We search 9 crystals of space group P3m1 that contain bismuth for a shear modulus of 18.5 GPa within 0.9 GPa. The shear modulus of each candidate is calculated separately with PBEsol in GPAW 26.7.0.

The volume per atom of each candidate is known from earlier calculations. The values are listed below.

```
candidate  volume per atom (Å³)
Ga2BiAs                    27.1
NaLi5Bi2                   22.4
Al2InBi3                   33.8
B3BiSbAs                   17.1
YBiO3                      14.2
Al3BiSbAs                  27.9
AlInBiP                    28.3
Al3Bi2As                   28.8
CaMg2BiAs                  26.1
```

Earlier results are available for crystals of space group P3m1 that contain bismuth. They show that the shear modulus mostly falls as the volume per atom rises, so a larger volume per atom points to a lower shear modulus. This guides the selection.

1. Candidate 1 is Al3BiSbAs. Its shear modulus is 28.1 GPa.
2. The value lies above the target. The next choice is Al3Bi2As, with a larger volume per atom of 28.8 Å³. It gives 25.4 GPa.
3. Since the value is too high, Al2InBi3 is taken next for its larger volume per atom of 33.8 Å³. The result is 19.1 GPa.

This crystal is the one that was sought. Its value matches the target of 18.5 GPa within the tolerance.